# Tuning the lattice parameter c of HgPbTe2 (R-3m) by pressure

Target: a lattice parameter c of 21.0984 Å for HgPbTe2 (R-3m), within 0.0200 Å. Setting: pressure. Method: PBEsol in VASP. Calculations are available only at 0, 1, 2 and 3 GPa.

A first run at 0 GPa yields 21.3737 Å.
Because pressure usually shortens the lattice parameters, a result that is too high points to 2 GPa. That setting gives 21.1036 Å.
The target is reached within the tolerance. In total, two runs were made.